At which biaxial strain in the (001) plane would the c-axis Drude plasma energy of MoSi2 (I4/mmm) come to 3.1 eV, within 0.1 eV? We answered this with PBEsol runs in GPAW 26.7.0. Only the settings -2.4, -1.2, 0, +1.2 and +2.4 % were accessible to the calculations.

We started at +1.2 %, which gave 2.6 eV. The result fell short of the target. To find the direction, a second run followed at −1.2 %, which gave 2.9 eV. A straight line through the last two runs reached the target at about −2.8 %. The nearest available setting was −2.4 %, which gave 3.1 eV. It was within the tolerance, so the search stopped there.